Let's find the biaxial strain in the (10-10) plane at which the band gap of InBO3 (R-3c) hits 3.682 eV, within 0.010 eV. We use GPAW 26.7.0 with r2SCAN for each run. The settings we can run are -4.5, -3, -1.5 and 0 %, and those are the only ones available to us.

A first run at 0 % gives 3.561 eV. Since the first run sat at one end of the range and its value was already too low, there is only one direction left to go. So we move to −3 %, which gives 3.768 eV. If we draw a straight line through the last two points, it hits the target near −1.8 %. So we run at −1.5 %, the closest available setting, and get 3.682 eV. That is within the tolerance of the target, so the search ends here.